Tuning the lattice parameter a of MoTeS (R3m) through the pressure

At what pressure does the lattice parameter a of MoTeS (R3m) come to 3.3000 Å, within a tolerance of 0.0020 Å? This is settled by calculations at the PBE+D3(BJ) level in GPAW. Calculations are, however, available only at 0, 1, 2 and 4 GPa, so the answer must be drawn from these settings alone.

We begin at 0 GPa, which gives 3.3200 Å. Because pressure usually shortens the lattice parameters, a value that is too high indicates which side of the range to explore. The next run, at 2 GPa, yields 3.2991 Å. With the target met to within the tolerance, nothing further is required. The runs, interpolated, suggest that 3.3000 Å itself corresponds to approximately 1.91 GPa.